**Picking a crystal by its surface energy from films with (11-20) faces**

Which of these 13 films with (11-20) faces has a surface energy of 0.73 J/m², within 0.08 J/m²? We calculate the surface energy for one candidate at a time, using PBEsol in Quantum ESPRESSO 7.5.

From earlier calculations we already know the mean nearest-neighbour distance of each candidate. Here they are:

| candidate | crystal structure | film | mean nearest-neighbour distance (Å) |
|---|---|---|---|
| CdHgTeSe(11-20) | P3m1 | 4.5 Å | 2.61 |
| AlInCu2O4(11-20) | P-3m1 | 7.7 Å | 1.87 |
| MgSnO3(11-20) | R-3 | 5.3 Å | 2.00 |
| MgZn2O3(11-20) | P3m1 | 8.1 Å | 1.92 |
| Ti2Co2NiSi4(11-20) | P3m1 | 3.7 Å | 2.21 |
| VAlC2(11-20) | P6_3mc | 4.9 Å | 1.87 |
| GaP(11-20) | wurtzite | 7.7 Å | 2.32 |
| Zr2SeC(11-20) | R-3m | 3.5 Å | 2.24 |
| TiZnO3(11-20) | R-3 | 5.1 Å | 1.88 |
| Zn2TeSe(11-20) | P3m1 | 10.3 Å | 2.45 |
| AlP(11-20) | wurtzite | 3.9 Å | 2.30 |
| WN(11-20) | WC type | 7.1 Å | 2.12 |
| ScGaN2(11-20) | P3m1 | 10.1 Å | 1.95 |

To choose well, we use what earlier results show for films with (11-20) faces, namely that a larger mean nearest-neighbour distance mostly comes with a lower surface energy.

The first candidate is Zr2SeC(11-20), which gives 1.69 J/m².

That is too high, so next we try a crystal with a larger mean nearest-neighbour distance: CdHgTeSe(11-20), whose mean nearest-neighbour distance is 2.61 Å. It gives 0.16 J/m².

With a straight line through the last two results, the target should be at a mean nearest-neighbour distance of about 2.47 Å. Nearest to that among the rest is Zn2TeSe(11-20), at 2.45 Å, which gives 0.27 J/m².

Since the result is too low, the next candidate should have a smaller mean nearest-neighbour distance. We take AlP(11-20) (2.30 Å) and get 0.80 J/m².

This is the one we were after, with the target of 0.73 J/m² met, and the search ends after four runs.